Among 15 silver-doped crystals, one with a change in volume per atom of 3.4 % (tolerance 0.2 %) is sought. Each candidate is calculated in turn with PBE in Quantum ESPRESSO. Distance to the site's neighbours for each candidate, from earlier calculations:

| candidate | crystal structure | defect | mean distance to neighbours (Å) |
|---|---|---|---|
| Sr2TiSnO6 | I4/m | Ag-doped, cell of 40 atoms | 2.89 |
| CdSiN2 | R3m | Ag-doped, cell of 28 atoms | 2.24 |
| CuOsO3 | R-3c | Ag-doped, cell of 40 atoms | 2.17 |
| PdIr2 | I4/mmm | Ag-doped, cell of 27 atoms | 2.77 |
| Si3GeO8 | Cmmm | Ag-doped, cell of 24 atoms | 2.01 |
| NaLiPt4 | F-43m | Ag-doped, cell of 24 atoms | 3.11 |
| MgTiB2O6 | R-3 | Ag-doped, cell of 40 atoms | 2.28 |
| CaMgF4 | Cmmm | Ag-doped, cell of 24 atoms | 2.30 |
| SiO2 | I-42d | Ag-doped, cell of 24 atoms | 2.03 |
| CoNi2S4 | I4_1/amd | Ag-doped, cell of 28 atoms | 2.41 |
| MnSe | NiAs type | Ag-doped, cell of 36 atoms | 2.78 |
| Ni | fcc | Ag-doped, cell of 27 atoms | 2.56 |
| YNi2Si2 | I4/mmm | Ag-doped, cell of 25 atoms | 2.47 |
| MgZnO2 | P3m1 | Ag-doped, +0.8% biaxial strain in the (0001) plane, cell of 36 atoms | 2.24 |
| NaAu2 | cubic Laves | Ag-doped, cell of 24 atoms | 2.80 |

The choice is guided by earlier results for silver-doped crystals: a larger distance to the site's neighbours mostly means a smaller change in volume per atom.

1. For Ag-doped CdSiN2, tried first, the change in volume per atom comes out at -1.3 %.
2. Below the target, so a smaller distance to the site's neighbours is needed: Ag-doped SiO2, at 2.03 Å, gives 4.4 %.
3. Above the target, so a larger distance to the site's neighbours is needed: Ag-doped CuOsO3, at 2.17 Å, gives 1.1 %.

No remaining candidate lies in the required distance to the site's neighbours window of 2.03 Å to 2.17 Å, which follows from the results and the rule that guided the search. The search therefore stops here, after three runs. Closest was Ag-doped SiO2, at 4.4 %.